# Looking through films that contain gallium for a given ionisation energy

Goal: an ionisation energy of 8.53 eV, within 0.10 eV, among 11 films that contain gallium. The ionisation energy comes from PBE calculations in VASP, one candidate at a time.

Earlier calculations already give the band gap for every candidate. These values are collected in the following table.

| candidate | crystal structure | film | band gap (eV) |
|---|---|---|---|
| Ga3Sb2P(110) | – | 13 Å, P at the surface | 0.2 |
| ScGaO3(001) | C2/m | 17.6 Å | 2.5 |
| Ga2AsN(11-20) | R3m | 3.6 Å | 1.9 |
| Al3GaO6(100) | – | 12 Å, Ga at the surface | 3.5 |
| GaPO4(100) | I-4 | 7.5 Å | 3.0 |
| AlGa2InAs4(11-20) | R3m | 6.2 Å | 0.4 |
| Ga2In3P5(100) | I-4m2 | 4.1 Å | 1.4 |
| AlGa2SbAs2(11-20) | P3m1 | 6.3 Å | 0.3 |
| Ga5Sb3As2(11-20) | R3m | 8.5 Å | 0.7 |
| Ga3InO6(0001) | – | 9 Å, In at the surface | 1.7 |
| GaIn4As5(100) | Imm2 | 8.6 Å | 0.8 |

For films that contain gallium, earlier results suggest that a larger band gap mostly goes with a higher ionisation energy, and the choice of candidates follows this.

I start with Ga2AsN(11-20), which gives 5.40 eV.

Too low, so I pick GaPO4(100), whose band gap is larger at 3.0 eV. Its result is 8.46 eV.

With this, the crystal that meets the target of 8.53 eV is found, and the search ends.